# Tuning the band gap of Ba2ZrTiO6 (P4/mmm) by pressure

At what pressure would the band gap of Ba2ZrTiO6 (P4/mmm) reach 2.271 eV, within 0.010 eV? Calculations with PBE in FLEUR were used to find out. Only a fixed set of settings was available for the simulations: 0, 4, 8 and 16 GPa.

A first calculation at 0 GPa yielded 2.237 eV. Since the first run, at one end of the settings, had landed too low, the remaining candidates all lay on one side of it. The calculation at 8 GPa followed and returned 2.352 eV.

Fitting a straight line to the last two runs gave an estimate of about 2.4 GPa. The closest available setting was 4 GPa, and it yielded 2.300 eV. Although 2.271 eV fell between the values for 0 GPa and 4 GPa, neither was within the tolerance, and no setting lay between them. 4 GPa was the closer, giving 2.300 eV. A straight-line estimate between the pair placed the target at about 2.2 GPa.